We want the volume per atom of NiPt3Si3Ge (Pm) to come to 14.361 Å³, within 0.009 Å³, and ask which strain along [100] under uniaxial stress achieves this. The answer comes from PBEsol calculations in the unnamed code. Only the settings -2, -1, 0, +1 and +2 % are open to calculation, and no values in between can be tried.

Our first calculation is made at 0 %. It gives 14.453 Å³. So far the value is too high. Physics gives a clear hint here: stretching a crystal usually gives it more volume. Following that hint, we move to -2 % and obtain 14.358 Å³. That is close enough to the target of 14.361 Å³, so we stop. Interpolation between the runs places exactly 14.361 Å³ at about -1.94 %.